The task is to find the share of Zr replaced by Sn at which Zr2Si2SO7 (Cm) has an effective hole mass of 1.124 mₑ, within 0.020 mₑ. For this, calculations are made with r2SCAN in VASP 6.6.1. It should be kept in mind that runs are possible at 0, 50, 75 and 100 % and at no other settings.

The first run is made at 50 %, and a value of 1.366 mₑ is obtained. So far the value is too high. One run is not enough to show which way to go, so the calculation is repeated at 0 %, giving 1.577 mₑ.

The value has moved away from the target. The setting is therefore changed in the other direction, to 100 %, where 1.117 mₑ is obtained. The target is therefore met within the tolerance, and the search ends here after three runs. By interpolation between the runs, a value of exactly 1.124 mₑ is expected at about 98.6 %.